**Share of Se replaced by S needed for a given transverse speed of sound of MgSe (zinc blende)**

The question is at which share of Se replaced by S the transverse speed of sound of MgSe (zinc blende) reaches 3.0 km/s, within 0.1 km/s. Calculations with PBEsol in VASP answer it. Runs are available only at 0, 25, 50 and 100 %.

The first setting is 0 %. It gives 2.1 km/s.

The starting setting was the most extreme one available. Its value fell short of the target. Settings on the far side do not exist, so the search moved the other way. With 25 %, the value is 2.3 km/s.

The result is closer but not yet there. A run further on, at 50 %, gives 2.5 km/s.

The direction was right, and the step was too small. At 100 %, further on, the result is 3.0 km/s.

This is within the tolerance of the target, so the search stops.